Which of 11 crystals that contain molybdenum has a density of 15.685 g/cm³, to within 0.200 g/cm³? We calculate the density with PBE in SIESTA 5.4.2, one candidate at a time.

As a guide, the following table lists the mean atomic mass of each candidate, which is known beforehand.

```json
[
  {"candidate": "NbMo", "structure": "Cmmm", "mean atomic mass (u)": 94.43},
  {"candidate": "Nb5MoC3N3", "structure": "P3m1", "mean atomic mass (u)": 53.21},
  {"candidate": "TaMo7", "structure": "C2/m", "mean atomic mass (u)": 106.57},
  {"candidate": "TiMoN", "structure": "P2_1/c", "mean atomic mass (u)": 52.61},
  {"candidate": "CrW2MoN4", "structure": "P-6m2", "mean atomic mass (u)": 71.46},
  {"candidate": "IrMo3", "structure": "Pmm2", "mean atomic mass (u)": 120.02},
  {"candidate": "Hg7Mo", "structure": "Fm-3m", "mean atomic mass (u)": 187.51},
  {"candidate": "Zn3Mo", "structure": "Cu3Au type", "mean atomic mass (u)": 73.02},
  {"candidate": "WMoSi3Ge", "structure": "Cm", "mean atomic mass (u)": 72.78},
  {"candidate": "Ta2VMoP4", "structure": "Pm", "mean atomic mass (u)": 79.09},
  {"candidate": "IrMoO5", "structure": "Amm2", "mean atomic mass (u)": 52.60}
]
```

The choice is guided by what earlier results show for crystals that contain molybdenum, namely that a higher mean atomic mass mostly comes with a higher density.

The first candidate is Nb5MoC3N3, with a density of 8.072 g/cm³.

Since this falls short, we choose a candidate with a higher mean atomic mass, namely Hg7Mo (187.51 u). Its result is 15.777 g/cm³.

This is the crystal we were looking for, and the search ends here.